Finding the strain along [0001] under uniaxial stress that gives Ti3SeS2 (P-6m2) a target density of states near the Fermi level

The task is to find the strain along [0001] under uniaxial stress at which Ti3SeS2 (P-6m2) has a density of states near the Fermi level of 2.50 states/eV per atom, within 0.01 states/eV per atom. Calculations with GFN1-xTB in tblite provide the answer. You can run the calculation only at -1, -0.5, 0, +0.5 and +1 %.

The first run, at 0 %, gives 2.54 states/eV per atom.

That is too high, and one run does not show which way to go, so the second run uses +0.5 %. It gives 2.50 states/eV per atom. The value is within the tolerance, and the search ends after two runs.